Our question concerns InAg3Au (R3m): for which biaxial strain in the (0001) plane is its mean nearest-neighbour distance equal to 2.921 Å, within a tolerance of 0.001 Å? We answer it by calculation, using SevenNet with SevenNet-l3i5. The available settings are limited to -1.5, -0.75, 0, +0.75 and +1.5 %, and the answer must be sought among these.

Our starting point is 0 %, which gives 2.928 Å. This is too high. Since a single run does not tell us in which direction to go, we make a second run at -1.5 %, which gives 2.939 Å. If we draw a straight line through the last two runs, it meets the target at roughly +0.95 %. We therefore take the nearest available setting, +0.75 %, and obtain 2.921 Å. Since this value is close enough to the target of 2.921 Å, the search is complete. It took three runs.